**ZrHf2TiS8 (P2/m): setting the density by biaxial strain in the (001) plane**

Using VASP with PBE+D3(BJ), runs for ZrHf2TiS8 (P2/m) at different values of biaxial strain in the (001) plane are made until the density comes within 0.010 g/cm³ of 5.194 g/cm³. We can run at -3, -2, -1 and 0 %, with nothing in between.

Starting point -1 % yields 5.103 g/cm³. Current result is too low, and stretching a crystal usually lowers its density. That points to -3 %, which comes out at 5.283 g/cm³. From the last two runs, a linear estimate gives roughly -2.0 %. The closest setting that can be run is -2 %, and it yields 5.191 g/cm³. This meets the tolerance. Search finished.